We search 10 crystals that contain mercury for a density of 8.4 g/cm³, within 0.1 g/cm³, calculating one candidate at a time with SevenNet-0 in SevenNet.

The following list gives the known mean atomic mass for all candidates.

| candidate | structure | mean atomic mass (u) |
|---|---|---|
| ZnCrFeHg | P4mm | 93 |
| CdHgS2 | Pmn2_1 | 94 |
| Ba2HgPdO4 | P4/mmm | 81 |
| Hg5Se2S3 | Cm | 126 |
| HgSbS2 | R-3m | 97 |
| MgHg3Se2S2 | Amm2 | 106 |
| AgHgAsS3 | Cc | 80 |
| Hg3Pb3Te5S | Pmmm | 158 |
| ZnHgSeS | P3m1 | 94 |
| Hg4SeS3 | P-43m | 122 |

To decide which candidate to try, we rely on earlier results for crystals that contain mercury, in which those with a higher mean atomic mass mostly also have a higher density.

1. The search starts with AgHgAsS3, for which the result is 5.5 g/cm³.
2. That is too low, so the next candidate should have a higher mean atomic mass: Hg5Se2S3, with 126 u, which gives 7.3 g/cm³.
3. The linear estimate from the last two results is a mean atomic mass of roughly 154 u. Among those left, Hg3Pb3Te5S, at 158 u, is nearest, and its calculation gives 8.4 g/cm³.

We have therefore found the crystal in question and can stop here.